Searching crystals that contain aluminium for a wanted formation energy

We looked for a crystal among 11 crystals that contain aluminium whose formation energy is -0.2885 eV/atom, with a tolerance of 0.0200 eV/atom. Each candidate was calculated in turn with PBE in CP2K.

Earlier calculations give us the mean nearest-neighbour distance of each candidate, listed in the following table.

```
candidate       structure  mean nearest-neighbour distance (Å)
AlGa2Sb3               Cc                                 2.70
Al7Ga              P4/mmm                                 2.85
CaAl2Ga2O7            P-1                                 1.83
AlIn3P4              Amm2                                 2.49
AlInHg       half-Heusler                                 2.91
AlSb                 Cmcm                                 2.81
Al3Cu3Ir2           P-6m2                                 2.48
AlIn3As4             Amm2                                 2.59
TaAlCoRu             P4mm                                 2.61
Al2In5SbAs6          Imm2                                 2.64
AlIn2SbAs2             Cm                                 2.60
```

For crystals that contain aluminium, a larger mean nearest-neighbour distance usually goes along with a higher formation energy, based on earlier results. This helped us choose the next candidate.

The first candidate is AlInHg, and its formation energy comes out as 0.1646 eV/atom. This is higher than we want, so we went to AlGa2Sb3, whose mean nearest-neighbour distance of 2.70 Å is smaller. We get -0.1676 eV/atom. A linear estimate based on the last two results gives a mean nearest-neighbour distance of about 2.62 Å. Of the remaining crystals, TaAlCoRu is closest at 2.61 Å, and its result is -0.4891 eV/atom. From a straight line through the last two results, the target lies at a mean nearest-neighbour distance of about 2.67 Å. The nearest candidate left is Al2In5SbAs6, with 2.64 Å, giving -0.2747 eV/atom. That is close enough, so this is the one.